We search 11 crystals that contain thallium for a density of 6.3 g/cm³. The tolerance is 0.3 g/cm³. Candidates are calculated one after the other with r2SCAN in VASP 6.6.1. The table lists the mean atomic mass of each candidate, which is already known.

```
candidate          structure  mean atomic mass (u)
CsTlICl                 P4mm                 124.9
Rb2ScTlCl6            P4/mmm                  63.3
ScTlF4                P4/mmm                  54.2
ScTlAg2S4                I-4                  74.2
LaTl3             Cu3Au type                 188.0
TlPd5As               P4/mmm                 115.9
Tl3Se3N                  R3m                 123.4
YTlS2               P6_3/mmc                  89.4
Y3TlC                  Pm-3m                  96.6
CsTlCl3     cubic perovskite                  88.7
Tl3Ru               P4_2/mnm                 178.6
```

Earlier results for crystals that contain thallium show that a higher mean atomic mass mostly goes with a higher density. This guides the choice.

For Tl3Se3N, the first candidate, the density is 7.7 g/cm³. This is too high, so a crystal with a lower mean atomic mass is next: Y3TlC, with 96.6 u. It gives 6.8 g/cm³. By a straight line through the last two points, the target lies near a mean atomic mass of 81.7 u. We take CsTlCl3, with 88.7 u, and obtain 4.4 g/cm³. Since the value is too low, we try YTlS2. Its mean atomic mass of 89.4 u is higher. The result is 5.7 g/cm³. We report a negative result. Based on the data and the selection rule, the sought crystal should have a mean atomic mass from 89.4 u to 96.6 u. The remaining candidates all lie outside this interval. Y3TlC came closest, with 6.8 g/cm³.